For Si4Ge3Sn (Pm), the mean nearest-neighbour distance depends on the share of Ge replaced by C. Using PBEsol in GPAW, we search for the share of Ge replaced by C that gives 1.9775 Å, within 0.0300 Å. Consider only 0, 33.3, 66.7 and 100 %, since runs at any other setting are not possible here.

At 0 %, the calculation yields 2.4075 Å.

At the outermost setting the value is too high. The remaining candidates all lie on one side, and the next is 33.3 %. This run gives 2.1834 Å.

A linear estimate based on the last two runs gives about 64 %. At 66.7 %, the nearest available setting, the result is 1.9733 Å.

The value is accepted. In total, three runs were made.